## ZrHfTiN3 (P3m1): adjusting strain along [0001] under uniaxial stress to reach a target uniaxial stress

This search concerns ZrHfTiN3 (P3m1): which strain along [0001] under uniaxial stress gives a uniaxial stress of 2.3 GPa, within 0.3 GPa? Each run is a SevenNet-l3i5 calculation in SevenNet. The settings available for the runs are -1, -0.5, +0.5 and +1 %, and no others.

The first run, at +0.5 %, gives 1.4 GPa. Because more stretching needs more tensile stress and the current value is too low, the next setting to try is +1 %. This yields 2.8 GPa. We end the search without a match. The neighbouring settings +0.5 % and +1 % bracket the target of 2.3 GPa, yet both miss the tolerance. +1 % comes closest, giving 2.8 GPa, and a linear estimate puts the target at about +0.82 %.